For MnGa4 (Im-3m), we vary the shear strain between [110] and [001] until the mean nearest-neighbour distance matches 2.3785 Å to within 0.0005 Å, calculated with PBEsol in ABINIT 10.8.3. Runs can be carried out only at 0, +1.5, +3 and +4.5 %, with no intermediate settings.

A first calculation at 0 % returns 2.3883 Å. The opening run at the edge of the range produced a value that is too high. With one side excluded, the search continues at +1.5 %, which yields 2.3849 Å.

Linear estimation from the two latest runs gives about +4.3 %. The nearest available setting is +4.5 %, which returns 2.3782 Å. No further adjustment is required, as this result meets the tolerance.